At which biaxial strain in its plane does the film height of BiAsTeSe2 (single layer) reach 6.888 Å, within 0.020 Å? Calculations with PET-OMAD-S in UPET 0.3.1 answer this. We can run at -2, -1, 0, +1 and +2 % and at no other setting.

The run at -2 % comes first and gives 7.159 Å. Since the first run was already at an end of the range and came out too high, all remaining settings lie on one side. -1 % is next and gives 7.085 Å. A straight line through the last two runs reaches the target near +1.7 %. The nearest available setting, +2 %, gives 6.835 Å. From a straight line through the last two runs, the estimate is +1.4 %. The run at +1 %, nearest to it, gives 6.917 Å. Between the neighbouring settings +1 % and +2 % the result passes 6.888 Å, but neither lies within tolerance. The best available is +1 %, giving 6.917 Å. A linear estimate places the target at about +1.4 %.